Our question is simple to state: what pressure brings the mean nearest-neighbour distance of Cd2TeS (R3m) to 2.5961 Å, to within 0.0010 Å? Calculations with Stillinger-Weber in LAMMPS 22 Jul 2025 will tell us. Runs are available at 0, 0.5, 1 and 1.5 GPa and at no other settings.

The first run, at 0 GPa, gives 2.6130 Å. It helps to recall that pressure usually brings the atoms closer together. With the value too high, this points us toward 1 GPa, which gives 2.5964 Å. That is within the tolerance, and no further runs are needed.